# Adjusting biaxial strain in its plane to set the minimum direct gap of GeP (single layer)

The question was at which biaxial strain in its plane the minimum direct gap of GeP (single layer) reached 2.01 eV, within 0.01 eV. It was answered with r2SCAN+D3(BJ) calculations in GPAW. All crystals were taken in structures that had already been relaxed with LDA. Runs were available for 0, +0.75, +1.5 and +2.25 %, and only for these.

The first run, at 0 %, gave 2.19 eV. The value from the first run was too high. That run had used an extreme setting, so all remaining settings lay on one side of it, and +1.5 % came next, giving 2.09 eV. A linear estimate from the last two runs put the target at about +2.70 %. The run was made at +2.25 %, the closest setting available, and gave 2.00 eV. The result lay within the tolerance of the target, so no further runs were made.